The search concerns NbRuW2O8 (Cmmm): which strain along [001] under uniaxial stress gives a density of 8.609 g/cm³, within 0.007 g/cm³? It is carried out with PBEsol in Quantum ESPRESSO 7.5. Calculations are possible at 0, +1.5, +3 and +4.5 % and at no other setting.

The first run is made at 0 %. Result: 8.661 g/cm³. The value so far is too high. Since stretching a crystal usually lowers its density, +3 % was run next. It gave 8.567 g/cm³.

A straight line through the last two runs reaches the target at about +1.7 %. The nearest available setting, +1.5 %, gives 8.610 g/cm³. This is within the tolerance of the target, and the search ends.